**Search over thickness of a film with (110) faces for the minimum direct gap of InAs (zinc blende)**

The aim was a minimum direct gap of 0.855 eV for InAs (zinc blende), with a tolerance of 0.020 eV, reached by varying the thickness of a film with (110) faces. All runs were done in CP2K 2026.2 at the revPBE+D3(BJ) level. The calculations used structures previously relaxed with PBE. Runs were available for 4.4, 6.5, 8.7 and 10.9 Å, and only for these.

The run at 10.9 Å came first and yielded 0.642 eV. With the first run at the end of the range and its value too low, only one direction was left to search. The run at 8.7 Å followed and returned 0.855 eV. Since this met the target within the tolerance, the search was complete after two runs.